### A search among films that contain phosphorus for a target ionisation energy

Among 9 films that contain phosphorus, one with an ionisation energy of 5.99 eV within 0.03 eV is sought. Candidates are calculated one after the other with rSCAN using GPAW. Structural relaxation had been carried out beforehand with PBEsol, and the resulting structures were used without further change. Earlier calculations provide the band gap for every candidate. These values are collected below.

<table>
<tr><th>candidate</th><th>crystal structure</th><th>film</th><th>band gap (eV)</th></tr>
<tr><td>GaP(10-10)</td><td>–</td><td>10 Å, P at the surface</td><td>1.668</td></tr>
<tr><td>Al2GaAsP2(010)</td><td>Imm2</td><td>17.6 Å</td><td>1.256</td></tr>
<tr><td>AlGaInP3(11-20)</td><td>P3m1</td><td>7.9 Å</td><td>1.614</td></tr>
<tr><td>Al4AsP3(010)</td><td>Cm</td><td>3.9 Å</td><td>2.462</td></tr>
<tr><td>GaAlP2(100)</td><td>Pmn2_1</td><td>7.7 Å</td><td>2.174</td></tr>
<tr><td>GaInP2(11-20)</td><td>R3m</td><td>8.0 Å</td><td>1.583</td></tr>
<tr><td>AlGa2AsP2(11-20)</td><td>P3m1</td><td>3.9 Å</td><td>2.164</td></tr>
<tr><td>Ga4Sb2AsP(010)</td><td>Cm</td><td>4.1 Å</td><td>1.560</td></tr>
<tr><td>BP(10-10)</td><td>wurtzite</td><td>8.3 Å</td><td>0.855</td></tr>
</table>

The choice of candidates draws on earlier results for films that contain phosphorus, which indicate that a larger band gap mostly goes together with a higher ionisation energy.

Starting with AlGaInP3(11-20), the calculated ionisation energy is 5.77 eV. This value is too low, so a crystal with a larger band gap is considered next: AlGa2AsP2(11-20), whose band gap is 2.164 eV. It gives 5.92 eV. A linear estimate from the last two results puts the target near a band gap of 2.421 eV. The closest remaining candidate is Al4AsP3(010) (2.462 eV), which yields 6.23 eV. Linear estimation from the two latest results indicates a band gap of about 2.231 eV. Of those remaining, GaAlP2(100) (2.174 eV) is the nearest, and it gives 6.05 eV. After four runs, the search ends without a match. The results so far, read together with the rule that guided the search, place the wanted crystal at a band gap between 2.164 eV and 2.174 eV. However, none of the remaining candidates falls within this interval. The closest result was that of GaAlP2(100), at 6.05 eV, against a target of 5.99 eV.